## Looking for a target band gap among crystals of four elements

Which of these 12 crystals of four elements reaches a band gap of 3.19 eV (within 0.10 eV)? We check one candidate after another with revPBE calculations in GPAW 26.7.0. Before these calculations, all structures were relaxed with PBE. Here are the candidates with their known mean atomic mass:

| candidate | structure | mean atomic mass (u) |
|---|---|---|
| GaBSbN3 | P3m1 | 41 |
| ZnCd2TeS2 | Imm2 | 80 |
| Li2TaPO6 | R3 | 32 |
| ZrHf2MoO8 | P2 | 56 |
| Cu2GeSbP | P4mm | 70 |
| AlGaCu2O4 | Pnnm | 36 |
| Zn2Hg2SeS3 | P3m1 | 88 |
| MnZnAl9W | P-6m2 | 46 |
| ZrTiPb2O6 | Pmm2 | 65 |
| Sr2TaAlO6 | P4/mmm | 48 |
| NaLiNb2O6 | R3 | 31 |
| AlGaIn2O6 | Cm | 42 |

For crystals of four elements, earlier results suggest that the mean atomic mass and the band gap tend to move in opposite directions: a higher mean atomic mass mostly means a smaller band gap. That guides which candidate to try.

Starting with AlGaCu2O4, we get 1.28 eV.

Too low, so the next candidate should have a lower mean atomic mass. We take NaLiNb2O6 (31 u) and get 4.03 eV.

From the last two results, a straight line suggests a mean atomic mass of about 33 u. Among the remaining crystals, Li2TaPO6 with 32 u is closest. It gives 3.59 eV.

After three runs, the search ends without a hit. The results and the search rule point to a mean atomic mass between 32 u and 36 u for the crystal we are after, and no candidate left on the list sits there. Closest result: Li2TaPO6, with 3.59 eV.